Sought: the number of layers that brings the electron affinity of SnO (P4/nmm) to 3.97 eV, within 0.07 eV. Each run uses rev-vdW-DF2 in VASP. Only the settings 1, 2, 3 and 5 layers are available for calculation, and no values in between can be run.

The first run, at 2 layers, gives 3.55 eV. Since the result is too low and a single run says nothing about direction, 3 layers is tried next. The result is 3.82 eV.

That moved toward the target without reaching it, so the search goes on to 5 layers, which gives 4.01 eV. That result is within the tolerance, and the search stops after three runs.

The following table gathers these runs in the order in which they were made.

| layers | electron affinity (eV) |
|---|---|
| 2 | 3.55 |
| 3 | 3.82 |
| 5 | 4.01 |